We are looking for a crystal among 10 crystals of space group Pna2_1 whose formation energy is -2.974 eV/atom, give or take 0.070 eV/atom. Each candidate is calculated separately with PBE in VASP.

For each candidate, the volume per atom is known from previous calculations:

| candidate | volume per atom (Å³) |
|---|---|
| NaGaO2 | 13.72 |
| MnAsP4 | 15.92 |
| CdAs2 | 28.55 |
| CdSb2 | 37.15 |
| MgGeN2 | 12.06 |
| ZnGeN2 | 11.74 |
| Tl2NiAuSn2 | 24.27 |
| ZnSiN2 | 10.57 |
| SnO2 | 21.31 |
| Al2O3 | 9.26 |

We can use a trend from earlier results here. For crystals of space group Pna2_1, those with a larger volume per atom mostly also have a higher formation energy.

1. The search begins with ZnSiN2. Its formation energy is -0.782 eV/atom.
2. To bring the result down, we choose Al2O3, whose volume per atom of 9.26 Å³ is smaller. Its result is -3.004 eV/atom.

This is the crystal we were looking for, so the search stops here.